## Search over pressure for the target volume per atom of La2TiPbO6 (R-3)

This memo records a search for the pressure at which La2TiPbO6 (R-3) has a volume per atom of 14.490 Å³, within 0.030 Å³, using PET-MAD-S 1.6+D3(BJ) in UPET. Runs are available only at the following settings: 0, 1.5, 3 and 4.5 GPa.

At 0 GPa, the first result is 14.725 Å³. Pressure lowers the volume per atom. With the value too high, this points to 3 GPa as the next setting. Result: 14.289 Å³.

Drawing a straight line through the last two points puts the target near 1.6 GPa. The run at 1.5 GPa, the closest available setting, gives 14.496 Å³. This satisfies the tolerance, so no further runs are needed. Total: three runs.